The question is at which biaxial strain in the (0001) plane the mean nearest-neighbour distance of SiSn (wurtzite) reaches 2.570 Å, within 0.001 Å. Calculations with LDA in CP2K 2026.2 answer it. The set of accessible settings is limited to 0, +0.75, +1.5 and +2.25 %.

The first run is made at 0 %. It gives 2.557 Å. Status: the value is too low. Known relation: stretching a crystal usually moves its atoms apart. Next setting: +1.5 %. Result: 2.578 Å.

The last two results define a straight line. It meets the target near +0.93 %. The next run is at +0.75 %, the nearest available setting, and gives 2.570 Å. The condition is fulfilled. No further runs are needed.